## Crystals that contain hafnium: selection of a crystal with a given Debye temperature

Among 13 crystals that contain hafnium, a crystal with a Debye temperature of 516.19 K ± 10.00 K is sought. Candidates are calculated one after another using GPAW at the LDA level.

The volume per atom of each candidate is known from earlier calculations and is listed below.

| candidate | volume per atom (Å³) |
|---|---|
| HfAlCu2 (Heusler) | 14.0 |
| HfTaC2 (P-3m1) | 11.9 |
| Zr3HfO8 (C222) | 13.7 |
| HfGeO4 (I-4m2) | 12.0 |
| HfPt (CsCl type) | 17.4 |
| HfAlNi2 (Heusler) | 13.3 |
| HfPdGe (half-Heusler) | 18.1 |
| HfIr (P4/mmm) | 16.5 |
| HfCo (CsCl type) | 14.6 |
| HfPtSi (half-Heusler) | 18.0 |
| HfN (rock salt) | 11.1 |
| HfGeO4 (Cmmm) | 10.7 |
| HfSiC2 (P3m1) | 12.7 |

Among crystals that contain hafnium, a larger volume per atom has mostly been found together with a lower Debye temperature in earlier results, and the search is guided accordingly. The search begins with HfIr, giving 253.79 K. As the last result is too low, HfGeO4 (Cmmm), with a smaller volume per atom (10.7 Å³), was calculated next and gave 580.92 K. Joining the last two results by a straight line, the target corresponds to a volume per atom of approximately 11.8 Å³. The calculation for HfTaC2, the nearest remaining candidate at 11.9 Å³, gave 521.19 K. This is within the tolerance of the target, so this crystal is the one sought, and the search was ended after three runs.